The exercise asked at which biaxial strain in the (11-20) plane the mean nearest-neighbour distance of CoNi2RuSi8 (R-3m) reached 2.366 Å, within 0.001 Å. Calculations with MACE-MPA-0 in MACE 0.3.16 were used to answer it. The available settings were 0, +1.2, +2.4 and +3.6 %, and no calculations were made between or beyond them.

At 0 %, the first calculation gave 2.350 Å. At this stage the value was too low. It is known that stretching a crystal usually moves its atoms apart. The search therefore continued with +1.2 %, and the result was 2.354 Å. The direction was right, though the step was too small. A run at +3.6 %, further along, gave 2.366 Å. The result was close enough to 2.366 Å, within the tolerance, and the search stopped here.